# Re (hcp): adjusting the thickness of a film with (11-20) faces to set the work function

Runs with PBE in CP2K 2026.2 were used to locate the thickness of a film with (11-20) faces at which the work function of Re (hcp) equals 4.55 eV to within 0.01 eV. Runs are restricted to the following settings: 5.5, 6.9, 8.3 and 9.7 Å.

Starting at 9.7 Å, the result is 4.51 eV. The first result, taken at the outermost setting, was under the target. The search can only move one way from there, so 6.9 Å followed, giving 4.72 eV. With the target between the values at 6.9 Å and 9.7 Å, the next setting is 8.3 Å. The result there is 4.54 eV. With this result inside the tolerance, the search is complete after three runs.